## Finding the strain along [001] under uniaxial stress that gives MgZn5S6 (Cm) its wanted mean nearest-neighbour distance

For MgZn5S6 (Cm), we search for the strain along [001] under uniaxial stress that yields a mean nearest-neighbour distance of 2.3650 Å within 0.0008 Å, running PBE calculations in VASP. Runs are available at 0, +1, +2 and +3 % and at no other settings.

The search starts at 0 %, where the result is 2.3631 Å. The value so far is too low. Since stretching a crystal usually moves its atoms apart, the search moves to +2 %, which gives 2.3709 Å. The target lies between the results at 0 % and +2 %, so the next run is at +1 %, between them. It gives 2.3671 Å. Between the adjacent settings 0 % and +1 %, the result passes through 2.3650 Å, but neither setting comes within the tolerance. Of the two, 0 % lies closer, giving 2.3631 Å. Interpolating linearly, the target corresponds to roughly +0.5 %.